Selecting from films that contain tin by surface energy

Calculations with PBE+D3(BJ) in CP2K were run on 9 films that contain tin, one at a time, to find one whose surface energy reached 0.98 J/m² within 0.02 J/m². Values of mean nearest-neighbour distance from earlier calculations, one per candidate:

```json
[
  {"candidate": "CuSn(10-10)", "crystal structure": "NiAs type", "film": "3.6 Å", "mean nearest-neighbour distance (Å)": 2.577},
  {"candidate": "Mg2Sn(111)", "crystal structure": "antifluorite", "film": "3.9 Å", "mean nearest-neighbour distance (Å)": 2.860},
  {"candidate": "GeSnPbC(11-20)", "crystal structure": "R3m", "film": "4.1 Å", "mean nearest-neighbour distance (Å)": 2.293},
  {"candidate": "GeSnO4(100)", "crystal structure": "P-42_1m", "film": "9.2 Å", "mean nearest-neighbour distance (Å)": 1.920},
  {"candidate": "BaSn3(0001)", "crystal structure": "P6_3/mmc", "film": "5.4 Å", "mean nearest-neighbour distance (Å)": 3.265},
  {"candidate": "Sn4As3(10-11)", "crystal structure": "R-3m", "film": "7.0 Å", "mean nearest-neighbour distance (Å)": 2.775},
  {"candidate": "CdSnS2(110)", "crystal structure": "P4/mmm", "film": "5.6 Å", "mean nearest-neighbour distance (Å)": 2.635},
  {"candidate": "SnO2(0001)", "crystal structure": "P3_121", "film": "10.4 Å", "mean nearest-neighbour distance (Å)": 1.965},
  {"candidate": "CuSn4(010)", "crystal structure": "Ccce", "film": "12.1 Å", "mean nearest-neighbour distance (Å)": 2.756}
]
```

Guide for the choice: in earlier results for films that contain tin, those with a larger mean nearest-neighbour distance mostly had a lower surface energy. Run 1 was on CuSn4(010). The surface energy came to 0.61 J/m². To bring the value up toward the target, a smaller mean nearest-neighbour distance was tried: SnO2(0001), at 1.965 Å, which gave 0.96 J/m². That matched the target of 0.98 J/m² within the tolerance, and the search among crystals stopped here.